This entry tracks a search for the biaxial strain in the (010) plane that brings the in-plane stress of Zr2Hf2CN3 (Imm2) to 9.948 GPa, within 1.000 GPa, using PET-OMAD-S calculations in UPET 0.3.1. Bear in mind that we can only look at -2, -1, +1 and +2 %, since those are the settings for which runs can be done here.

Starting from -1 %, the first result is -6.270 GPa. The value so far is too low. Since more stretching needs more tensile stress, the next setting to try is +1 %, which gives 5.505 GPa. From the last two runs, a linear estimate places the target at about +1.8 %. At +2 %, the closest available setting, the result is 10.404 GPa. This is within the tolerance of the target, so the search stops here after three runs.